At what pressure does the minimum direct gap of KF (rock salt) come to 6.853 eV, within 0.050 eV? To find out, we ran rSCAN calculations in Quantum ESPRESSO at several settings. The geometries were taken from an earlier relaxation with r2SCAN. Because runs can only be done at 0, 2.5, 5, 7.5 and 10 GPa, the question has to be settled at one of these settings.

Starting from 7.5 GPa, the result is 7.686 eV. Because the result is too high and the trend is not yet known, a second calculation follows at 5 GPa, with 7.443 eV. A straight line through the last two runs reaches the target at about -1.1 GPa. The nearest available setting is 0 GPa, and it gives 6.834 eV. The result is within the tolerance, which completes the search after three runs.